## Searching among crystals of the NiAs type for a crystal with a chosen volume per atom

Among 12 crystals of the NiAs type, one with a volume per atom of 19.54 Å³ within 0.80 Å³ is sought. The calculations use MACE-MPA-0 in MACE, one candidate at a time. The table gives the known mean atomic mass of every candidate.

```
candidate  mean atomic mass (u)
MnSb                         88
NiSi                         43
RhB                          57
LaTe                        133
InTe                        121
NiBi                        134
NbRu                         97
FeS                          44
CoRh                         81
MnTe                         91
PdSb                        114
TiS                          40
```

For crystals of the NiAs type, earlier results indicate that volume per atom is mostly larger where mean atomic mass is higher. The search uses this to pick candidates.

The first candidate is MnTe, with a volume per atom of 23.92 Å³. Since the result is above the target, CoRh is chosen next for its lower mean atomic mass of 81 u. Its result is 12.94 Å³. Next, MnSb is chosen, since its mean atomic mass of 88 u lies nearest to the 87 u given by a straight line through the last two results. It gives 20.18 Å³. Being within the tolerance, this crystal concludes the search.